CaAuAs (P6_3/mmc): biaxial strain in the (10-10) plane required for a given density

Calculations with vdW-DF-cx in SIESTA 5.4.2 are used to find the biaxial strain in the (10-10) plane at which the density of CaAuAs (P6_3/mmc) equals 7.673 g/cm³ to within 0.020 g/cm³. The search is confined to -1, 0, +1 and +2 %, since runs are possible at these settings only.

The first run, at 0 %, gives 7.762 g/cm³.

Status: the value is too high. It is known that stretching a crystal usually lowers its density. Setting +2 % lies on the side this indicates, and its result is 7.561 g/cm³.

The last two runs, joined by a straight line, point to roughly +0.9 %. Run at +1 %: 7.662 g/cm³.

That meets the target of 7.673 g/cm³ within the set tolerance, so no further runs are needed.